A search for elastic constant C13 among crystals of space group P3m1

Here we search 10 crystals of space group P3m1 for an elastic constant C13 of 59.06 GPa, to within 7.00 GPa. Each candidate is calculated in turn with PET-OMat-S, using UPET. Earlier calculations already give the mean nearest-neighbour distance of each candidate:

| candidate | mean nearest-neighbour distance (Å) |
|---|---|
| HfWB | 2.24 |
| Co5Ni2Cu | 2.46 |
| Zr2Ta3CrN6 | 2.21 |
| Al6Ni2CuPt | 2.43 |
| CuAgAuSn | 2.64 |
| AlGaIn2P4 | 2.45 |
| Sc2AsN | 2.24 |
| Al3Ga2InSb6 | 2.71 |
| Hg6Te3Se2S | 2.74 |
| Zr2WMo3N6 | 2.20 |

Previous results for crystals of space group P3m1 point to a simple pattern. Where the mean nearest-neighbour distance is larger, the elastic constant C13 is mostly lower, and the search follows that.

First up is Zr2WMo3N6, which gives 194.13 GPa. Too high, so the next pick has a larger mean nearest-neighbour distance. That is CuAgAuSn, at 2.64 Å, and it comes out at 63.94 GPa. That is a match, which ends the search after two runs.